Biaxial strain in the (010) plane and the band gap of ScInCu2O4 (C2/m)

This section asks one question. What biaxial strain in the (010) plane gives ScInCu2O4 (C2/m) a band gap of 1.091 eV, within 0.010 eV? Runs with PBEsol+U in SIESTA settle it. We can compute results at 0, +1, +2 and +3 %, and at no other setting.

At 0 %, the first run yields 1.270 eV. The search started from an extreme setting. That run gave a value that was too high. All remaining settings therefore lie on one side. The next choice was +1 %, which gave 1.186 eV.

By a linear estimate from the last two runs, the target lies near +2.1 %. The closest setting is +2 %. Its result is 1.096 eV. The value falls within the tolerance. The search took three runs in all.